Calculations with PBE in CP2K 2026.2 were used to find the strain along [010] under uniaxial stress at which Na2Bi2SeS3 (Imm2) attains a mean nearest-neighbour distance of 2.8337 Å, within 0.0020 Å. Results can be obtained at -3.6, -2.4, -1.2 and 0 %, and at no other settings.

The calculation at 0 %, the first of the series, gave 2.8513 Å. The result up to this point was too high. This, together with the fact that stretching a crystal usually moves its atoms apart, led to -2.4 % being calculated next, and 2.8326 Å was obtained. With this, the target was reached to within the tolerance after two runs in total.